Calculations with LDA in VASP are carried out at several settings of biaxial strain in the (100) plane in order to determine where the strain normal to the plane of Mg6ZnCdSe8 (Cmmm) reaches -0.64 %, within 0.06 %. The set of admissible settings is restricted to -1, -0.5, +0.5 and +1 %.

At -0.5 %, the starting point, the calculation returns 0.33 %. The present value is too high. As a crystal that is stretched in a plane usually gets thinner across it, the appropriate next setting is +1 %. The calculation at this setting gives -0.60 %. This value agrees with the target of -0.64 % within the tolerance, so no further run is required.